Searching crystals that contain osmium for a given bulk modulus

The question: which of 8 crystals that contain osmium has a bulk modulus of 157 GPa, within 4 GPa? We calculate the bulk modulus with PBE in CP2K, one candidate at a time. Earlier calculations give us the mean nearest-neighbour distance of every candidate, listed below.

```
candidate     structure  mean nearest-neighbour distance (Å)
TiOsTe     half-Heusler                                2.681
OsP2               Pnnm                                2.291
AlOs2Mo         Heusler                                2.657
LaYMgOs           F-43m                                3.156
RuOsAs4            P2/m                                2.472
OsO3          ReO3 type                                1.875
OsSe2              Pnnm                                2.480
OsAs2              Pnnm                                2.472
```

We can use a trend from earlier results. For crystals that contain osmium, the bulk modulus is mostly lower where the mean nearest-neighbour distance is larger.

1. We begin with OsP2, which gives 211 GPa.
2. Too high, so we move to a larger mean nearest-neighbour distance and try AlOs2Mo (2.657 Å), which gives 282 GPa.
3. This goes against the rule of thumb: AlOs2Mo takes us further from the target. The mean nearest-neighbour distance is only part of the story, so we keep looking. Since the result is above the target, we pick LaYMgOs, with a larger mean nearest-neighbour distance of 3.156 Å. Result: 74 GPa.
4. The value is too low. Going to a smaller mean nearest-neighbour distance, the next candidate is TiOsTe at 2.681 Å, giving 160 GPa.

This crystal meets the target, and we stop after four runs.